The task: among 11 films with (11-20) faces, find one with an ionisation energy of 4.7 eV, within 0.1 eV. Each candidate is calculated in turn with LDA in SIESTA. Structure relaxation was done separately, with r2SCAN. From earlier calculations, we already have the band gap for each candidate:

| candidate | crystal structure | film | band gap (eV) |
|---|---|---|---|
| Ga2InB2Sb5(11-20) | R3m | 8.2 Å | 0.334 |
| AlGaPN(11-20) | P3m1 | 3.5 Å | 2.419 |
| In2SbAs(11-20) | P3m1 | 6.7 Å | 0.735 |
| Ge4SnTe4Se(11-20) | R3m | 8.4 Å | 0.759 |
| ZnCdTe2(11-20) | P3m1 | 11.0 Å | 1.598 |
| SiGe(11-20) | wurtzite | 5.9 Å, H-capped | 2.152 |
| CdHgSeS(11-20) | P3m1 | 6.4 Å | 1.692 |
| AlGaSbAs(11-20) | P3m1 | 6.3 Å | 0.485 |
| Al2O3(11-20) | R3m | 7.5 Å | 3.233 |
| In2AsP(11-20) | R3m | 8.4 Å | 1.071 |
| Al3GaInP5(11-20) | R3m | 7.8 Å | 1.314 |

A rule from earlier results applies to films with (11-20) faces. Those with a larger band gap mostly have a higher ionisation energy. So the band gap guides the choice.

We start with In2AsP(11-20). The result is 5.2 eV. That is too high. So a crystal with a smaller band gap comes next: AlGaSbAs(11-20), whose band gap is 0.485 eV. It gives 5.2 eV. Too high. We move to a smaller band gap and pick Ga2InB2Sb5(11-20) (0.334 eV). The result is 4.7 eV. That is close enough to 4.7 eV. The search ends after three runs.